For MnFeNi3Pd3 (P-4m2), which biaxial strain in the (100) plane gives a mean nearest-neighbour distance of 2.5695 Å, within 0.0020 Å? We answer this with calculations in UPET 0.3.1, using PET-OMat-S. A run may be requested at -2.4, -1.6, -0.8 and 0 %, but not at any other setting.

Starting at 0 %, we obtain 2.5836 Å. The value so far is too high. Since stretching a crystal usually moves its atoms apart, the next setting to try is -1.6 %, which gives 2.5536 Å. From the last two runs, a linear estimate places the target near -0.75 %. The run at -0.8 %, the nearest available, yields 2.5686 Å. The result falls within the tolerance, so no further runs are needed. In all, three runs were made.

All of the runs set out above are collected in the following table, in the order in which they were made.

| strain (%) | mean nearest-neighbour distance (Å) |
|---|---|
| 0 | 2.5836 |
| -1.6 | 2.5536 |
| -0.8 | 2.5686 |